### Locating the wanted formation energy among crystals that contain tantalum

Among 12 crystals that contain tantalum, the workflow seeks one with a formation energy within 0.07 eV/atom of -0.64 eV/atom, calculating the formation energy with r2SCAN in the unnamed code for one candidate at a time. The mean atomic mass of each candidate is already known:

```
candidate           mean atomic mass (u)
Y4TaN5 (I4)                         60.7
TaNbCo6 (P-6m2)                     78.4
TaNbSe5 (P2/m)                      95.5
ZrTaC2 (P-4m2)                      74.0
TaWSi2 (P-6m2)                     105.2
Ta4BC (P4/mcc)                     124.4
TaRu3 (Cu3Au type)                 121.0
TiTaNbCN2 (Pm)                      60.3
Hf2TiTaSi4 (Pmm2)                   87.3
TaWMoN3 (R3)                        83.8
TaNb2WO8 (Cmm2)                     56.5
Ta3SiGe4 (P-43m)                   107.7
```

Earlier results for crystals that contain tantalum indicate that those with a higher mean atomic mass mostly have a higher formation energy, and the search uses this.

Starting with Y4TaN5, the result is -1.79 eV/atom. Since the value is too low, the next candidate is Hf2TiTaSi4, whose mean atomic mass is higher (87.3 u). Result: -0.39 eV/atom. Linear estimate: mean atomic mass of about 82.5 u. Nearest remaining candidate: TaWMoN3 (83.8 u), giving -0.64 eV/atom. The search stops here, since this crystal matches -0.64 eV/atom.